### A step-by-step screen of films with (010) faces for a wanted density of states near the Fermi level

This search asks which of 15 films with (010) faces reaches a density of states near the Fermi level of 0.48 states/eV per atom, with a tolerance of 0.05 states/eV per atom. The calculations use PBEsol in Quantum ESPRESSO 7.5 and treat the candidates one by one.

Earlier calculations have already provided the mean nearest-neighbour distance for every candidate, as shown in the table below.

| candidate | crystal structure | film | mean nearest-neighbour distance (Å) |
|---|---|---|---|
| NiPtRu2(010) | Cm | 8.0 Å | 2.51 |
| Hf2TiMoC4(010) | C2/m | 6.3 Å | 2.06 |
| HfTaNbC3(010) | Imm2 | 6.7 Å | 2.18 |
| YSc5N6(010) | Cmmm | 20.4 Å | 2.21 |
| TaCrO4(010) | Cmmm | 9.8 Å | 1.94 |
| NiCu5(010) | Cmmm | 15.9 Å | 2.48 |
| Nb2WMo(010) | Cmmm | 6.8 Å | 2.72 |
| TiSi(010) | Cmmm | 12.3 Å | 2.62 |
| ZrP2(010) | Pnma | 5.2 Å | 2.34 |
| Zr2Ti2NbN5(010) | Immm | 8.8 Å | 2.13 |
| Ta3CN2(010) | Amm2 | 9.2 Å | 2.04 |
| HfTi3N2(010) | Amm2 | 13.9 Å | 2.07 |
| Al3Ni(010) | C2/m | 6.9 Å | 2.53 |
| HfTa3(010) | Cmmm | 4.7 Å | 2.74 |
| CuPtSn2(010) | Pnnm | 10.5 Å | 2.63 |

Earlier work on films with (010) faces shows a trend that helps here, since a larger mean nearest-neighbour distance tends to come with a higher density of states near the Fermi level. Following this trend, we can pick the next candidate more sensibly.

To get started, we calculate NiPtRu2(010) and obtain 1.53 states/eV per atom.

To bring the value down toward the target, we pick a crystal with a smaller mean nearest-neighbour distance, namely TaCrO4(010) with 1.94 Å. It yields 0.17 states/eV per atom.

Estimate by straight line: mean nearest-neighbour distance ≈ 2.07 Å. Next HfTi3N2(010) (2.07 Å): 0.69 states/eV per atom.

From a linear estimate based on the last two results, the target lies at a mean nearest-neighbour distance of about 2.02 Å. Among those left, Ta3CN2(010) is nearest (2.04 Å) and gives 0.49 states/eV per atom.

With this result we have found the crystal we were after, and no further calculations are needed. In total, the search for 0.48 states/eV per atom took four runs.